## Strain along [010] under uniaxial stress needed to reach a target mean nearest-neighbour distance for TiTa3Si8 (C222)

Goal: find the strain along [010] under uniaxial stress at which TiTa3Si8 (C222) has a mean nearest-neighbour distance of 2.5069 Å within 0.0040 Å, using LAK calculations in VASP. Sampling is restricted to -2.4, -1.2, 0, +1.2 and +2.4 %, with nothing in between.

At 0 %, the first run gives 2.5350 Å. So far the result is too high. Because stretching a crystal usually moves its atoms apart, the search turns to -1.2 %. The run there gives 2.5177 Å. From the last two results, a straight line suggests roughly -1.9 %. The nearest choice is -2.4 %, which gives 2.4978 Å. Outcome: no setting qualifies. The target, 2.5069 Å, sits between the results for the adjacent settings -2.4 % and -1.2 %, and both miss the tolerance. Best is -2.4 %, at 2.4978 Å. A linear estimate places the target near -1.9 %.

For reference, every run from the steps above is collected here, in order.

```json
[
  {"strain (%)": 0, "mean nearest-neighbour distance (Å)": 2.5350},
  {"strain (%)": -1.2, "mean nearest-neighbour distance (Å)": 2.5177},
  {"strain (%)": -2.4, "mean nearest-neighbour distance (Å)": 2.4978}
]
```